### Finding the biaxial strain in the (110) plane that gives Sc2AlN3 (I4/mmm) a chosen band gap

We want to know at which biaxial strain in the (110) plane the band gap of Sc2AlN3 (I4/mmm) reaches 0.151 eV, within 0.009 eV. We answer this with PBE calculations in VASP 6.6.1. Runs are available at -2.4, -1.2, 0, +1.2 and +2.4 % and at no other settings.

A first calculation at 0 % returns 0.290 eV. The result is higher than wanted. Which way to move is not yet known from one run, so the next calculation is at -1.2 %. It gives 0.220 eV. A straight line through the last two runs reaches the target at about -2.4 %. The nearest available setting is -2.4 %, which gives 0.152 eV. That is within the tolerance, and the search stops here, after three runs in total.